### Finding the biaxial strain in the (10-10) plane at which SiC (wurtzite) reached a chosen volume per atom

For SiC (wurtzite), the biaxial strain in the (10-10) plane was varied to bring the volume per atom to 10.624 Å³, within 0.030 Å³. Each run was a PBEsol calculation in VASP 6.6.1. Calculations could be done only for the settings -1.5, -0.75, 0, +0.75 and +1.5 %, and no values between or beyond these were available.

The search began at 0 %, with a result of 10.357 Å³. At this point the value was too low. From physics, stretching a crystal usually gives it more volume. Following this, +0.75 % was run next and gave 10.487 Å³. A straight line through the last two runs reached the target at about +1.54 %. The nearest available setting was +1.5 %, which gave 10.619 Å³. Since this lay within the tolerance, no further runs were needed, and three runs had been made in total.